# Finding the pressure at which NaZnCO3F (P-6m2) has the wanted density

The question for NaZnCO3F (P-6m2) is at which pressure its density reaches 3.65 g/cm³, within 0.01 g/cm³. We answer it with MACE-MPA-0+D3(BJ) calculations in MACE 0.3.16. Only the settings 0, 2, 4 and 6 GPa are available for runs.

At 0 GPa, the starting point, the result is 3.38 g/cm³.

Our current value was too low. Physics helps here: pressure raises the density. That fixes the side of the next setting, 4 GPa, and the run there gave 3.57 g/cm³.

A linear estimate from the two most recent runs gives about 5.7 GPa. The nearest available setting is 6 GPa, which yields 3.65 g/cm³.

That meets the target of 3.65 g/cm³ within the tolerance, which ends the search after three runs.